A crystal with an electron affinity of 4.393 eV within 0.020 eV is sought among 8 sheets that contain tellurium. The calculations, performed one candidate at a time, employ LDA in SIESTA 5.4.2. Structural relaxation preceded the present calculations and was carried out with rev-vdW-DF2. Previously calculated values of the band gap are available for all candidates and are reported in the table that follows.

| candidate | form | band gap (eV) |
|---|---|---|
| GeSnSb4Te8 | single layer | 0.6 |
| W2Te3Se | 2 layers | 1.0 |
| WMoTe4 | single layer | 1.1 |
| GaBi2SbTe6 | single layer | 0.3 |
| SnSb2Te4 | single layer | 0.7 |
| WTeSe | single layer | 1.2 |
| WTe2 | 2 layers | 1.1 |
| MoTe2 | 4 layers | 0.8 |

Within sheets that contain tellurium, a larger band gap has mostly been found together with a smaller electron affinity in previous results, and this observation informs which candidate is examined next.

1. For the first candidate, GaBi2SbTe6, the calculation yields 5.017 eV.
2. The value lies above the target. The next candidate, MoTe2, has a larger band gap of 0.8 eV and gives 4.241 eV.
3. The linear estimate based on the preceding two results gives a band gap of roughly 0.7 eV. We therefore calculate SnSb2Te4 (0.7 eV), the closest remaining candidate, and obtain 4.444 eV.

The search thus closes without a result. Within the framework of the guiding rule, the results indicate that the wanted crystal should have a band gap from 0.7 eV to 0.8 eV, a range that contains none of the untried candidates. The closest result, obtained for SnSb2Te4, was 4.444 eV.